Among 11 crystals of space group Pmn2_1, we look for a maximum zone-centre phonon frequency without LO shift of 867.7 cm⁻¹, within 20.0 cm⁻¹. Calculations with MACE-MPA-0 in MACE handle one candidate at a time. Previous work has computed the mean nearest-neighbour distance for each candidate. The table collects these values.

```
candidate  mean nearest-neighbour distance (Å)
FeCoB2                                    1.95
CoIrSiGe                                  2.37
HfWO5                                     1.92
AlInAsP                                   2.44
InNi2Sb                                   2.60
CoAuSiGe                                  2.41
AlHO2                                     1.37
TiWO5                                     1.85
Al2AsP                                    2.40
Mo2AsP                                    2.49
TaVO4                                     1.93
```

Earlier results for crystals of space group Pmn2_1 show a pattern. Those with a larger mean nearest-neighbour distance mostly have a lower maximum zone-centre phonon frequency without LO shift. That helps steer the search. The first calculation is for CoAuSiGe. It yields 338.4 cm⁻¹. The result is too low. The next pick is TaVO4, with a smaller mean nearest-neighbour distance of 1.93 Å. It returns 781.2 cm⁻¹. The last two results define a straight line. It reaches the target at a mean nearest-neighbour distance of roughly 1.84 Å. TiWO5, at 1.85 Å, is the nearest candidate left, and it gives 879.8 cm⁻¹. That makes this crystal the answer. It took three runs to find it.